For NdRh3C (Pm-3m), we searched for the biaxial strain in the (001) plane that brings the strain normal to the plane to −0.791 %, allowing a deviation of 0.100 %, using PBEsol as implemented in VASP. Runs are available at -1.5, -0.75, +0.75 and +1.5 % and at no other settings.

A first run at +1.5 % returns −1.417 %. The value so far is too low. Since a crystal that is stretched in a plane usually gets thinner across it, the next run moved to −0.75 %, which gave 0.788 %. A straight line through the last two runs reaches the target at about +0.86 %. The nearest available setting is +0.75 %, which gives −0.731 %. This is within the tolerance of the target value, so the search ends here after three runs.